Finding the biaxial strain in the (001) plane that gives AlIn5As2P4 (Cm) its wanted minimum direct gap

For AlIn5As2P4 (Cm), we search for the biaxial strain in the (001) plane that brings the minimum direct gap to 0.271 eV, within 0.010 eV. Each run uses PBEsol in VASP. Only the settings 0, +1, +2 and +3 % are available for a run, and the search stays within them.

The first run, at +1 %, gives 0.389 eV. This is too high, and a single run does not show which way to go. A second run at +2 % gives 0.266 eV. The search ends here, since the result matches 0.271 eV within the tolerance.